For In2Fe2SeC (P4mm), we looked for the biaxial strain in the (001) plane at which the volume per atom was 17.04 Å³, give or take 0.02 Å³. We ran PBEsol in VASP 6.6.1 at one setting after another. We could only run calculations at -1.6, -0.8, 0, +0.8 and +1.6 %, so we limited the search to these settings.

We began with a run at 0 %, which gave 17.31 Å³. At this point the value was too high. We knew that stretching a crystal usually gives it more volume, so we chose -0.8 % as the next setting, on the side that this pointed to. It gave 17.18 Å³.

A straight line through the last two runs reached the target at about -1.66 %. The nearest setting available was -1.6 %, which gave 17.05 Å³. This met the target of 17.04 Å³ within the tolerance, so we stopped.